# Ionisation energy across films with (11-20) faces

There are 10 films with (11-20) faces to choose from. We want one whose ionisation energy is 5.70 eV, to within 0.10 eV. The ionisation energy is calculated for each candidate in turn, with VASP 6.6.1 at the SCAN level. We did not relax the structures again here. They had already been relaxed with LDA.

The table below shows the band gap for each candidate. These values come from earlier calculations.

\begin{tabular}{lrrr}
\hline
candidate & crystal structure & film & band gap (eV) \\
\hline
ScAlN2(11-20) & P-6m2 & 7.0 Å & 1.445 \\
Mg4Se3S(11-20) & R3m & 10.3 Å & 3.477 \\
K2ICl(11-20) & R-3m & 11.4 Å & 4.447 \\
CdHgSeS(11-20) & P3m1 & 8.4 Å & 1.549 \\
ScInO3(11-20) & R3c & 10.7 Å & 2.863 \\
SnPbTe2(11-20) & R-3m & 8.9 Å & 0.659 \\
B2PN(11-20) & R3m & 8.6 Å & 0.451 \\
Cs2ICl(11-20) & R-3m & 10.0 Å & 4.392 \\
Zn5TeSe4(11-20) & R3m & 6.0 Å & 2.079 \\
CaBe2As2(11-20) & P-3m1 & 11.4 Å & 1.328 \\
\hline
\end{tabular}

We pick candidates using earlier results for films with (11-20) faces. In that group, band gaps and ionisation energies mostly rise together.

The search begins with ScInO3(11-20), which gives 6.78 eV. Since the value is too high, we look for a smaller band gap. ScAlN2(11-20) has 1.445 eV. It gives 3.50 eV. A straight line through the last two results puts the target at a band gap of about 2.396 eV. Of the remaining candidates, Zn5TeSe4(11-20) comes nearest (2.079 eV). It gives 5.71 eV. This crystal matches the target within the tolerance. The search is done.